At what share of Sb replaced by As does BaMg2Sb2 (P-3m1) have a transverse speed of sound of 2.615 km/s, within 0.020 km/s? This is determined by calculation, using PBEsol in VASP. For this study, calculations are possible at 0, 25, 50, 75 and 100 % and at no other setting.

A first calculation at 100 % yields 2.877 km/s.

Because the first setting was at the edge of the range and its value was too high, the remaining settings all lie in one direction. 50 % follows and returns 2.602 km/s. The value falls within tolerance, which concludes the search after two runs.